Adjusting the share of N replaced by S to obtain a chosen lattice parameter a for WMoN2 (Pmm2)

The aim of this part is to find the share of N replaced by S at which the lattice parameter a of WMoN2 (Pmm2) reaches 2.9270 Å, to within 0.0040 Å, using PBE calculations in VASP. Only the settings 0, 6.25, 12.5 and 25 % were available for the runs.

The search begins at 0 %, where the result is 2.8719 Å. A value below the target was obtained in the first run, which used a setting at one end of the range. The search is therefore continued on the one remaining side, with 12.5 %. The result is 2.9289 Å. This is close enough to the target of 2.9270 Å, so the search ended after two runs.